### Pressure as a control parameter for the density of MnBr2 (C2/m)

The question addressed here is at which pressure the density of MnBr2 (C2/m) reaches 4.645 g/cm³, within 0.010 g/cm³. It is answered by rev-vdW-DF2 calculations in VASP. The available runs are restricted to 0, 0.5, 1 and 1.5 GPa, and no intermediate settings can be computed.

The first run, at 0 GPa, gives 4.536 g/cm³.

The current value is too low. It is known that pressure raises the density. The search therefore moves to 0.5 GPa, which yields 4.641 g/cm³.

This value meets the target of 4.645 g/cm³ within the tolerance, and no further run is needed.